The question here is at which biaxial strain in the (0001) plane the density of states near the Fermi level of CoO (R-3m) reaches 0.866 states/eV per atom, within 0.005 states/eV per atom. I answered it with PBEsol calculations in SIESTA. Keep in mind that we can run it at -1, -0.5, 0, +0.5 and +1 %, and at no other setting.

I started at 0 %, which gave 0.879 states/eV per atom. That is too high, and from one run alone it isn't clear which way to go, so the second run was at −1 %. It gave 0.832 states/eV per atom. The linear estimate from the two latest runs is about −0.28 %. At −0.5 %, the nearest setting available, the result was 0.855 states/eV per atom. The closest result comes from −0.5 %, at 0.855 states/eV per atom, and it still lies outside the tolerance. The target of 0.866 states/eV per atom sits between the results for −0.5 % and 0 %, two neighbouring settings, and a straight line between those results would reach it at about −0.27 %.